### Finding the biaxial strain in the (001) plane that gives AlPt3 (Cu3Au type) a chosen Fermi velocity

At which biaxial strain in the (001) plane does AlPt3 (Cu3Au type) reach a Fermi velocity of 3.881 ×10⁵ m/s, within 0.007 ×10⁵ m/s? We answer this with PBEsol calculations in GPAW. The available settings are -1.6, -0.8, 0, +0.8 and +1.6 %, and runs are limited to these.

First, at +1.6 %: 3.784 ×10⁵ m/s. Starting from an extreme setting left just one direction open once the first value proved too low. Next in line is +0.8 %, which yields 3.821 ×10⁵ m/s.

Next, a linear estimate: about -0.50 %. The nearest available setting is -0.8 %, and it gives 3.876 ×10⁵ m/s. This lies within the tolerance of the target, so the search ends after three runs.